To find which of 10 films with (010) faces that contain tin has a work function of 4.66 eV within 0.03 eV, I calculated the candidates one by one with PBEsol in GPAW.

For reference, the candidates and their mean nearest-neighbour distance, known from earlier calculations, are:

```
candidate          crystal structure                     film  mean nearest-neighbour distance (Å)
Zn2Al2Sn(010)                      –  14 Å, Sn at the surface                               2.7464
Si2GeSnC2(010)                    Cm                    5.1 Å                               1.9858
Si2Ge2SnC(010)                  Imm2                    5.8 Å                               2.2340
Ca2GeSn(010)                       –   9 Å, Ca at the surface                               2.8743
AgAu2Sn(010)                    Cmcm                   10.2 Å                               2.8844
Ge2Sn3Pb(010)                   Imm2                    6.7 Å                               2.7458
InSn(010)                       C2/m                    6.8 Å                               3.1122
Si3Ge3SnC(010)                    Cm                    9.6 Å                               2.1658
Si3Sn2C(010)                    Imm2                   11.8 Å                               2.2285
Hf3Sn3Se2O10(010)                  –  10 Å, Se at the surface                               2.1062
```

I picked the next candidate using a trend seen in earlier results for films with (010) faces that contain tin, where those with a larger mean nearest-neighbour distance mostly have a smaller work function. Starting with Zn2Al2Sn(010), I obtain 4.03 eV. To raise the result, I turned to Si3Ge3SnC(010), which has a smaller mean nearest-neighbour distance of 2.1658 Å. Its result is 4.66 eV. With this result, the crystal meets the target value 4.66 eV, and no further candidates were needed.